**Cl (Cmce): setting the band gap through the choice of pressure**

To find the pressure at which Cl (Cmce) has a band gap of 5.548 eV (within 0.070 eV), I ran a series of G0W0@HSE06 calculations in VASP 6.6.1. The geometries used here come from an earlier relaxation with HSE06+D3. Please keep in mind that only 0, 1.5, 3 and 6 GPa can be computed. Intermediate settings are not accessible.

At 0 GPa, the calculation gives 7.037 eV. An extreme setting was used first, and the value it produced is too high. The remaining options are all on one side, so the next run is at 1.5 GPa, with the result 6.340 eV. A straight line through the last two runs reaches the target at about 3.2 GPa. The nearest available setting is 3 GPa, which gave 6.024 eV. Drawing a straight line through the two most recent points puts the target near 5.3 GPa, so the next run is at 6 GPa, the closest setting available, and it yields 5.565 eV. This lies within the tolerance, so the search ends here.

Below is a summary of every run mentioned above, listed in the order in which it was made.

```
pressure (GPa),band gap (eV)
0,7.037
1.5,6.340
3,6.024
6,5.565
```